## Control of minimum direct gap in Ga3InTeSe3 (P3m1) by biaxial strain in the (0001) plane

We determine, with PBE+D3(BJ) calculations in the unnamed code, the biaxial strain in the (0001) plane that brings the minimum direct gap of Ga3InTeSe3 (P3m1) to 0.494 eV within 0.020 eV. Calculations are available only at -1.5, -0.75, 0, +0.75 and +1.5 %.

We start at +0.75 %, which gives 0.249 eV. Being below the target, this result alone does not show which way to move. A run at 0 % gives 0.371 eV. The last two runs, joined by a straight line, point to about −0.76 %. At −0.75 %, the nearest available setting, the result is 0.504 eV. The result lies within the tolerance, so the search stops here.

Each run described above appears in the table below, in the order in which it was made.

```
strain (%)  minimum direct gap (eV)
0.75                          0.249
0                             0.371
−0.75                         0.504
```